The target is a change in volume per atom of -25.967 % ± 0.800 % for Rb3Na2Br5 (I4/mmm). The pressure is varied, and each setting is evaluated with PBE in VASP. Of all conceivable settings, runs are possible only at 2, 4, 6 and 8 GPa.

The search was started at 4 GPa, where a value of -17.654 % was obtained.

A value above the target was obtained, and one run alone gives no direction, so 2 GPa was tried next, with the result -10.941 %.

A linear estimate from the last two results places the target near 6.5 GPa. The closest available setting is 6 GPa, which gave -22.534 %.

Joining the last two results by a straight line puts the target at roughly 7.2 GPa. At 8 GPa, the nearest available setting, the result was -26.334 %.

The required value of -25.967 % is reproduced within the tolerance. No further settings were tried.